Target: a mean nearest-neighbour distance of 1.921 Å (within 0.001 Å) for W2TeO9 (Cmmm). The strain along [100] under uniaxial stress is varied and each setting is calculated with PET-OMat-S in UPET 0.3.1. The answer is limited to the computed settings, which are -3.6, -2.4, -1.2 and 0 %.

A first calculation at 0 % yields 1.926 Å. The current result is too high, and stretching a crystal usually moves its atoms apart. The search therefore moves to -1.2 %. This gives 1.920 Å. This is within the tolerance of the target, and the search ends after two runs. By interpolation between runs, 1.921 Å corresponds to roughly -1.00 %.